Calculations with PBE+D3(BJ) in GPAW are performed on one candidate at a time to find which of 10 crystals that contain magnesium has an effective electron mass of 0.476 mₑ, within 0.020 mₑ. Earlier calculations provide the minimum direct gap for each candidate, as summarized below.

```
candidate	minimum direct gap (eV)
MgHg2SeS2 (I-4m2)	0.3
MgCdPI (P3m1)	0.5
MgCdCl4 (P2/c)	4.0
Mg2AsI (R3m)	0.8
MgF2 (rutile)	7.0
BaMg2P2 (P-3m1)	1.7
MgCdI4 (C2/m)	2.5
MgGeO3 (P4mm)	2.3
MgSn3O4 (I4mm)	1.9
MgAlSe2I (P2/m)	1.5
```

In earlier results for crystals that contain magnesium, crystals with a larger minimum direct gap were mostly found to have a larger effective electron mass, and this was taken into account in choosing the next candidate. A value of 0.388 mₑ is found for the first candidate, BaMg2P2. The result lies below the target. Accordingly, MgGeO3, whose minimum direct gap of 2.3 eV is larger, is calculated next and gives 0.235 mₑ. Contrary to expectation, the calculation of MgGeO3 moves the result away from the target. The minimum direct gap is thus not all that counts, and the search is continued. To raise the result, a crystal with a larger minimum direct gap is selected: MgCdCl4 (4.0 eV). Its calculation yields 0.465 mₑ. This crystal meets the target within the tolerance and is thus the one being looked for.